### Finding the strain along [0001] under uniaxial stress that gives Y2Ni3PCl (R3m) the transverse strain we want

Our goal here is a transverse strain of 0.77 % for Y2Ni3PCl (R3m), within 0.08 %. We vary the strain along [0001] under uniaxial stress and calculate each setting with PBE in GPAW. The runs are limited to -2, -1, +1 and +2 %, and nothing in between.

Our first try is at −1 %, and it comes out at 0.39 %. Right now we are too low. Here the physics helps: a crystal that is stretched in one direction usually shrinks across it. That points us to −2 %, which gives 0.79 %. That falls inside the tolerance around the target, and we are done after two runs. Interpolating between our runs, exactly 0.77 % lies at about −1.95 %.